LAMMPS calculations with rigid-ion Morse guide the search. The target is an in-plane stress of 8.46 GPa for Ge3SnO8 (Pmmm), within 2.00 GPa. We vary the biaxial strain in the (001) plane. We can run the calculation only at -3, -1.5, +1.5 and +3 %.

At −3 % the calculation gives −22.68 GPa. Our current result is too low. Because more stretching needs more tensile stress, we choose +1.5 % next. That run gives 9.04 GPa. This meets the target of 8.46 GPa. The search ends. The runs bracket the target. Interpolation places exactly 8.46 GPa near +1.42 %.